For MoP (WC type), we look for the biaxial strain in the (0001) plane at which the maximum zone-centre phonon frequency without LO shift equals 401.63 cm⁻¹ within a tolerance of 0.80 cm⁻¹. The answer is found by running PBE calculations in VASP 6.6.1 at several settings. Because runs are possible only at -2.4, -1.6, -0.8 and 0 %, any setting outside this list lies beyond what the data set can address.

The search begins at 0 %, where the result is 398.40 cm⁻¹.
The search began at one end of the settings, where the result turned out too low. Only one direction was left open after that, and the following run, at −0.8 %, gave 401.60 cm⁻¹.
As this lies within the tolerance of the target, the search ended at this point.